For In8AsP7 (R3), we look for the strain along [0001] under uniaxial stress at which the density comes to 5.29 g/cm³, allowing a deviation of 0.01 g/cm³. Each run uses PBE+D3 in CP2K. Calculations are available only at the following settings: -3.6, -2.4, -1.2 and 0 %.

To start, we try 0 %, which gives 5.20 g/cm³. Physics tells us that stretching a crystal usually lowers its density. With the current value too low, the search moves to -2.4 %, which gives 5.26 g/cm³. Next, a straight line through the two latest points suggests about -3.6 %. The nearest available choice, -3.6 %, yields 5.29 g/cm³. That value lies close enough to the target of 5.29 g/cm³, and the search stops after three runs.

For reference, all runs from this exercise are collected here in the order they were carried out.

```
strain (%)  density (g/cm³)
0                      5.20
-2.4                   5.26
-3.6                   5.29
```